Calculations in GPAW 26.7.0 with PBEsol are used here. They should find the biaxial strain in the (0001) plane at which Ni3Pd3Si2Ge (P-6) reaches a density of 9.199 g/cm³, within 0.007 g/cm³. Only a limited set of settings is available. It consists of -3, -2, -1 and 0 %.

The first run, at 0 %, gives 9.109 g/cm³. We know that stretching a crystal usually lowers its density. The current value is too low. This points to -2 % as the next setting. The result is 9.200 g/cm³. This is within the tolerance. The search ends.